I now ask what biaxial strain in its plane brings the minimum direct gap of GaTe (single layer) to 1.34 eV, allowing a tolerance of 0.05 eV. To find out, I carried out a series of WC calculations in FLEUR MaX-R8.1. I did not relax the structures with the method used for the properties but beforehand, with PBEsol. The available data are limited to the settings 0, +1.5, +3 and +6 %.

At 0 %, the starting point, the result is 1.95 eV. I began at one end of the range of settings, and the result there was too high. All remaining candidates lie on the opposite side, so the second run uses +3 %. It gives 1.34 eV. This lies within the tolerance of the target, so I end the search here, after two runs.